# Screening films with (110) faces by density of states near the Fermi level

Which of 12 films with (110) faces has a density of states near the Fermi level of 0.36 states/eV per atom, within 0.04 states/eV per atom? The density of states near the Fermi level is calculated for one candidate at a time with r2SCAN in the unnamed plane-wave code. The candidates and their mean nearest-neighbour distances from earlier calculations are listed in the table.

| candidate | crystal structure | film | mean nearest-neighbour distance (Å) |
|---|---|---|---|
| MgSc(110) | CsCl type | 15.1 Å | 3.09 |
| Cu7Ag2(110) | – | 11 Å, Ag at the surface | 2.51 |
| Y4HfN5(110) | I4/m | 5.3 Å | 2.22 |
| Mo(110) | bcc | 15.6 Å | 2.68 |
| RuSi(110) | CsCl type | 4.1 Å | 2.45 |
| ZrHfN2(110) | P4/mmm | 4.5 Å | 2.21 |
| PdPt2(110) | I4/mmm | 9.8 Å | 2.74 |
| TiNbC2(110) | P4/mmm | 4.4 Å | 2.13 |
| Hf3TiC2N2(110) | P4mm | 6.8 Å | 2.17 |
| MgNi2Sn(110) | Heusler | 6.5 Å | 2.56 |
| ZrN(110) | rock salt | 19.3 Å | 2.24 |
| TaC(110) | zinc blende | 8.5 Å | 2.03 |

Among films with (110) faces, those with a larger mean nearest-neighbour distance mostly have a higher density of states near the Fermi level. Earlier results show this. The search uses it. ZrHfN2(110) goes first and gives 0.50 states/eV per atom. That is too high. The next candidate has a smaller mean nearest-neighbour distance. It is TiNbC2(110), at 2.13 Å, and it gives 0.34 states/eV per atom. This meets the target. TiNbC2(110) has 0.34 states/eV per atom, against 0.36 states/eV per atom.